# Tuning the density of Ga2AsP (P-4m2) through the biaxial strain in the (001) plane

We seek the biaxial strain in the (001) plane at which Ga2AsP (P-4m2) attains a density of 4.519 g/cm³, within 0.008 g/cm³, using MACE-MPA-0 calculations in MACE. Calculations are, however, available only at -1.6, -0.8, 0, +0.8 and +1.6 %, so the answer must be drawn from these settings alone.

The calculation at 0 % returns 4.587 g/cm³.

+0.8 % is the setting taken next. The reasoning is straightforward: the value is at present too high, and stretching a crystal usually lowers its density. At +0.8 % the calculation gives 4.549 g/cm³.

A straight line through the last two runs reaches the target at about +1.43 %. The nearest available setting is +1.6 %, which gives 4.514 g/cm³.

As this is within the tolerance of the target, the search is complete, having required three runs in all.

The calculations just described are summarised, run by run and in the order performed, in the following table.

| strain (%) | density (g/cm³) |
|---|---|
| 0 | 4.587 |
| 0.8 | 4.549 |
| 1.6 | 4.514 |